## Strain along [010] under uniaxial stress as a means of fixing the density of W4Te3Se5 (Cm)

This experiment determines, with r2SCAN+D3(BJ) in VASP 6.6.1, the strain along [010] under uniaxial stress at which W4Te3Se5 (Cm) has a density within 0.01 g/cm³ of 9.22 g/cm³. The protocol allows calculations at 0, +1.2, +2.4 and +3.6 % and at no intermediate or further settings.

An initial run at 0 % returns 9.31 g/cm³. At this stage the result is too high, and stretching a crystal usually lowers its density. Setting +2.4 % is therefore run next. It gives 9.18 g/cm³. Estimate (straight line through the last two runs): about +1.7 %. Next run at +1.2 %, nearest available. Result: 9.24 g/cm³. At this point the search stops without success. The results for the adjacent settings +1.2 % and +2.4 % lie on either side of the target of 9.22 g/cm³, but neither is within the tolerance. Setting +1.2 % is the closer, with 9.24 g/cm³. Drawing a straight line between the two results gives about +1.6 % for the target.